Here we search 12 crystals of space group Immm for one with a volume per atom of 11.014 Å³, with a tolerance of 0.300 Å³. Each step is a PBE calculation in VASP for a single candidate. Here is the mean atomic mass of each candidate, known before the search begins.

| candidate | mean atomic mass (u) |
|---|---|
| La3Al7Fe4 | 59 |
| ZrNb4N5 | 53 |
| Ti3GeO8 | 29 |
| Tb3Co6Sn5 | 102 |
| Mn3Co4Ge4 | 63 |
| TaW3Si8 | 80 |
| RhRu2 | 102 |
| Lu2YN3 | 80 |
| ZrNb2N3 | 53 |
| La3Ni4Si4 | 69 |
| HoFe10Re2 | 84 |
| TiGe3O8 | 33 |

For crystals of space group Immm, earlier results suggest that a higher mean atomic mass usually goes with a larger volume per atom. This helps us decide which candidate to try.

First up is Ti3GeO8, for which we obtain 10.467 Å³. Too low. The next candidate should have a higher mean atomic mass, so we take ZrNb4N5, at 53 u, and get 11.071 Å³. This is within the tolerance of the target, so this crystal is the one we were looking for.